Which of the crystals of three elements comes closest to the target minimum direct gap

Which of 10 crystals of three elements has a minimum direct gap of 8.5 eV, within 0.3 eV? To answer this, we calculated the minimum direct gap of the candidates one at a time, with evGW0@r2SCAN in VASP 6.6.1. We took the crystal structures as relaxed earlier with HSE06+D3.

Below, each candidate appears with its mean atomic mass, which was available from the outset.

```
candidate        mean atomic mass (u)
Ga2TeSe (P-6m2)                 86.50
AlIn2Se3 (P1)                   82.26
InSiTe3 (P-31m)                105.14
NbAlF8 (Amm2)                   27.19
Bi2Te2S (R-3m)                 141.04
NbGaF8 (Cmmm)                   31.46
FeC5O5 (C2/c)                   17.81
In2TeSe (P-6m2)                109.05
La2Te2S (R-3m)                 113.02
NbInF8 (Amm2)                   35.97
```

For crystals of three elements, previous results indicate that the minimum direct gap tends to be smaller where the mean atomic mass is higher, and the choice of the next candidate followed this trend.

Our starting point was Bi2Te2S, for which the calculation gave 0.7 eV.

As that fell short of the target, NbGaF8 followed, a crystal with a lower mean atomic mass (31.46 u), and it gave 8.5 eV.

The search therefore stopped with this crystal as the one being looked for.